The aim is to locate the biaxial strain in the (100) plane for which the density of TaNbAsP (Imm2) comes to 9.32 g/cm³ within 0.01 g/cm³, using SevenNet-0 in SevenNet 0.13.0. The choice is restricted to -0.5, 0, +0.5 and +1 %, since those are the only settings at which runs can be made.

The first run, at +0.5 %, gives 9.23 g/cm³.

Because stretching a crystal usually lowers its density, a result that is too low points toward -0.5 %. Running that setting gives 9.32 g/cm³.

That meets the target within the tolerance, so we can stop here.